This section searches 15 films with (110) faces that contain sulfur for one with an electron affinity of 2.638 eV. A deviation of 0.100 eV is allowed. Each candidate is calculated separately with HSE06@PBE in GPAW. The atomic positions and cells were relaxed with PBEsol beforehand.

We begin with known values. The following table gives the band gap of each candidate from earlier calculations.

```json
[
  {"candidate": "LaSO(110)", "crystal structure": "Cmce", "film": "10.7 Å", "band gap (eV)": 2.82},
  {"candidate": "MgS(110)", "crystal structure": "rock salt", "film": "11.0 Å", "band gap (eV)": 2.80},
  {"candidate": "Ba3Pb2S5(110)", "crystal structure": "–", "film": "11 Å, Pb at the surface", "band gap (eV)": 1.29},
  {"candidate": "PbS(110)", "crystal structure": "rock salt", "film": "12.5 Å", "band gap (eV)": 1.56},
  {"candidate": "Cd2TeS(110)", "crystal structure": "–", "film": "9 Å, S at the surface", "band gap (eV)": 1.69},
  {"candidate": "Hf3Sn3S10O2(110)", "crystal structure": "–", "film": "8 Å, O at the surface", "band gap (eV)": 1.67},
  {"candidate": "SnSeS(110)", "crystal structure": "Imma", "film": "10.6 Å", "band gap (eV)": 1.31},
  {"candidate": "SrSnS2(110)", "crystal structure": "–", "film": "8 Å, Sn at the surface", "band gap (eV)": 1.76},
  {"candidate": "CsKS(110)", "crystal structure": "half-Heusler", "film": "5.5 Å", "band gap (eV)": 2.60},
  {"candidate": "BaS(110)", "crystal structure": "–", "film": "11 Å, Ba at the surface", "band gap (eV)": 2.59},
  {"candidate": "Ba3Ca2S5(110)", "crystal structure": "–", "film": "11 Å, Ca at the surface", "band gap (eV)": 2.54},
  {"candidate": "In2TeS(110)", "crystal structure": "Pmn2_1", "film": "7.8 Å", "band gap (eV)": 1.28},
  {"candidate": "Hf3Sn3Se2S10(110)", "crystal structure": "–", "film": "8 Å, Se at the surface", "band gap (eV)": 1.64},
  {"candidate": "Zn3Se2S(110)", "crystal structure": "–", "film": "12 Å, S at the surface", "band gap (eV)": 2.71},
  {"candidate": "SnS(110)", "crystal structure": "Pnma", "film": "7.5 Å", "band gap (eV)": 1.58}
]
```

Earlier results for films with (110) faces that contain sulfur show a trend. Those with a larger band gap mostly have a smaller electron affinity. We use this to guide the choice.

The first candidate is SnSeS(110). Its electron affinity comes out as 5.048 eV.

Since the value is too high, the search moves to a larger band gap. The next candidate is Ba3Ca2S5(110), with 2.54 eV. It gives 2.667 eV.

The target of 2.638 eV is met within the tolerance. The search over crystals took two runs.